Search for a band gap target among crystals that contain sulfur

Problem: which of 10 crystals that contain sulfur has a band gap of 1.31 eV within 0.10 eV? The band gap is calculated one candidate at a time with TASK in VASP. The atomic positions and cell shapes come from an earlier relaxation with HSE06. The mean atomic mass of each candidate is already known and is listed below.

```json
[
  {"candidate": "CdS (zinc blende)", "mean atomic mass (u)": 72.2},
  {"candidate": "Cd3Hg2SeS4 (I-4m2)", "mean atomic mass (u)": 94.6},
  {"candidate": "MgS (wurtzite)", "mean atomic mass (u)": 28.2},
  {"candidate": "HfS2 (Pca2_1)", "mean atomic mass (u)": 80.9},
  {"candidate": "CuBS2 (I-42d)", "mean atomic mass (u)": 34.6},
  {"candidate": "CdS (wurtzite)", "mean atomic mass (u)": 72.2},
  {"candidate": "Cd6SeS5 (P-62m)", "mean atomic mass (u)": 76.1},
  {"candidate": "AgGaS2 (I-42d)", "mean atomic mass (u)": 60.4},
  {"candidate": "Al2TeS2 (I4_1md)", "mean atomic mass (u)": 49.1},
  {"candidate": "Al2CuAsS2 (I-4m2)", "mean atomic mass (u)": 42.8}
]
```

Among crystals that contain sulfur, a higher mean atomic mass has in earlier results mostly gone with a smaller band gap. The choice of candidates follows this rule.

Calculation begins with CdS (wurtzite), which gives 2.71 eV. Too high. Next: Cd3Hg2SeS4, with a higher mean atomic mass (94.6 u). Result: 1.15 eV. The result falls short of the target. The next candidate has a lower mean atomic mass: HfS2 (80.9 u), giving 1.98 eV. Outcome after three runs: no match. Expected range of mean atomic mass, from the results and the search rule: 80.9 u to 94.6 u. Untried candidates in this range: none. Closest result: Cd3Hg2SeS4, at 1.15 eV.